**Search over biaxial strain in the (001) plane for a target in-plane stress of Si4Ge3C (P-43m)**

Goal: the biaxial strain in the (001) plane at which the in-plane stress of Si4Ge3C (P-43m) reaches 2.5 GPa, within 0.6 GPa. Calculations use r2SCAN in the unnamed code. The available settings are -3, -1.5, +1.5 and +3 %. No others can be run.

Run 1, at -1.5 %: -3.2 GPa.

The result is too low. From physics, more stretching needs more tensile stress. That points to +1.5 % as the next setting. +1.5 % gives 2.8 GPa.

This is within the tolerance. The search ends here.